Searching crystals that contain indium for a target minimum direct gap

Calculations with VASP 6.6.1 at the HSE06+D3(BJ) level are applied to 11 crystals that contain indium, one at a time, to find a crystal whose minimum direct gap is 1.488 eV within 0.080 eV. All crystals were first relaxed at the PBEsol level, and these structures were then used throughout. For all candidates the mean atomic mass is available in advance, as the following table shows.

```
candidate          mean atomic mass (u)
In3AsP2 (P3m1)                       80
InP (zinc blende)                    73
Al2Ga3InP6 (P3m1)                    47
AlIn4As3N2 (C2)                      74
GaInAs2 (P3m1)                       84
GaInSeS (Pmn2_1)                     74
GaInO3 (R-3)                         47
GaInSb2 (R3m)                       107
AlInSbAs (P3m1)                      85
Al3InAs4 (P-43m)                     62
Al2Ga3InN6 (P3m1)                    38
```

The choice of candidates was guided by earlier results for crystals that contain indium, in which a higher mean atomic mass is mostly accompanied by a smaller minimum direct gap.

The first candidate is Al3InAs4, whose minimum direct gap comes out as 2.189 eV. Too high a result leads next to AlIn4As3N2, whose mean atomic mass of 74 u is higher, and the calculation gives 0.298 eV. A straight line through the last two points indicates a mean atomic mass of about 66 u, and InP, whose mean atomic mass of 73 u is the nearest among the rest, returns 1.489 eV. This value matches the target of 1.488 eV within the tolerance, so this crystal is the one sought.